**Target linear thermal expansion coefficient at 300 K among crystals of space group P6/mmm**

The aim is to find, among 10 crystals of space group P6/mmm, a crystal whose linear thermal expansion coefficient at 300 K is 4.73 ×10⁻⁶/K within 0.50 ×10⁻⁶/K. Each candidate is calculated in turn with PBEsol in VASP.

We list the formation energy of the candidates in the table below. The values are taken from earlier calculations.

```
candidate,formation energy (eV/atom)
LaZn5,-0.31
CaPd5,-0.34
BaPd5,-0.32
MgSc3B8,-0.69
Hf3NbB8,-1.02
YB2,-0.63
HfAl3B8,-0.25
CaZn5,-0.23
TiB2,-1.13
SrPd5,-0.34
```

Earlier results are available for crystals of space group P6/mmm. They show that the linear thermal expansion coefficient at 300 K mostly rises with the formation energy, so a higher formation energy points to a larger linear thermal expansion coefficient at 300 K. This guides the selection.

The search starts with BaPd5, which gives 11.09 ×10⁻⁶/K. The value lies above the target. The next choice is MgSc3B8, with a lower formation energy of −0.69 eV/atom. It gives 6.08 ×10⁻⁶/K. The result is above the target. A lower formation energy is chosen next: Hf3NbB8, with −1.02 eV/atom, which gives 5.04 ×10⁻⁶/K. The crystal therefore meets the target. No further candidates were examined.